Calculations with PBE in VASP, one candidate at a time, look for a mean nearest-neighbour distance of 2.4061 Å within 0.0500 Å among 14 crystals that contain gadolinium. Known mean atomic mass of each candidate:

```
candidate   structure  mean atomic mass (u)
Ba2GdSbO6       Fm-3m                    65
GdY              R-3m                   123
GdVO4        I4_1/amd                    45
LiGd2ZnIn2      P-6m2                   103
LaGdTeO2         P3m1                    91
Gd2CuO4        I4/mmm                    63
GdInN2           R-3m                    75
Gd3AlC          Pm-3m                   102
GdB5C            P4mm                    32
Gd2SO2          P-3m1                    76
Gd2MgGe2       P4/mbm                    97
GdNi             Cmcm                   108
GdScF6          P-3m1                    40
GdZn        CsCl type                   111
```

For crystals that contain gadolinium, earlier results link a higher mean atomic mass mostly to a larger mean nearest-neighbour distance. The choice of candidates follows this.

First candidate: GdNi, 2.7412 Å. Above the target, so a lower mean atomic mass is tried next. Gd2MgGe2, at 97 u, gives 2.7974 Å. For Gd2MgGe2 the value went the wrong way, so mean atomic mass is not the only factor. Continuing. Since the value lies above the target, I choose a crystal with a lower mean atomic mass. This is GdInN2 (75 u), which gives 2.4199 Å. This crystal is the one looked for, and the search ends here.